For ScGa2InO6 (R3), which biaxial strain in the (0001) plane gives a minimum direct gap of 2.70 eV? A result within 0.02 eV counts. We find out with PBEsol in Quantum ESPRESSO 7.5. The calculations can be done at -1.5, -0.75, 0, +0.75 and +1.5 %. No other settings are available.

The first run, at 0 %, gives 2.99 eV. The result is too high. To see which way to go, we need a second run. At +1.5 % we get 2.70 eV. The search ends here, after two runs, since this result meets the target within the tolerance.